### The density of Ag4Br3Cl (Pm-3m) as a function of biaxial strain in the (001) plane

In this example, runs with PBE in the unnamed code are made at different settings of biaxial strain in the (001) plane until the density of Ag4Br3Cl (Pm-3m) lies within 0.005 g/cm³ of 6.149 g/cm³. The admissible settings are -2.4, -1.6, -0.8 and 0 %, and no values between them are computed.

The first run, at 0 %, gives 6.050 g/cm³. Result so far: too low. Physical basis for the next step: stretching a crystal usually lowers its density. Next setting: -1.6 %, giving 6.118 g/cm³. A straight line through the last two runs reaches the target at about -2.33 %. The nearest available setting is -2.4 %, which gives 6.148 g/cm³. The target is reached within the tolerance after three runs, and the search ends here.